Target volume per atom of CoCu3 (Cmmm): search over biaxial strain in the (001) plane

At which biaxial strain in the (001) plane does the volume per atom of CoCu3 (Cmmm) reach 11.57 Å³, within 0.03 Å³? Calculations with PBEsol in VASP 6.6.1 answer this. No settings other than -1.5, 0, +1.5 and +3 % are available for runs.

A first run at -1.5 % yields 10.86 Å³. So far the result is too low, and because stretching a crystal usually gives it more volume, the search moves to +1.5 %: 11.30 Å³. By a straight line through the last two runs, the target lies near +3.3 %. At +3 %, the nearest available setting, the result is 11.55 Å³. The result is within the tolerance, and the search stops.